For Ag (fcc), the share of Ag replaced by Au is adjusted until the bulk modulus comes to 133.75 GPa, within 3.00 GPa. The bulk modulus is calculated with MACE-MPA-0 in MACE 0.3.16. Runs are available only at 0, 25, 50, 75 and 100 %.

The first setting is 0 %. It gives 82.45 GPa. The starting setting was the most extreme one available. Its value fell short of the target. Settings on the far side do not exist, so the search moved the other way. With 50 %, the value is 103.07 GPa. The direction was right, and the step was too small. At 75 %, further on, the result is 117.61 GPa. The last change helped, but not enough. The next setting is 100 %. There the value is 135.15 GPa. This value lies close enough to the target of 133.75 GPa. The search is complete. Interpolation between the runs puts an exact 133.75 GPa at about 98.0 %.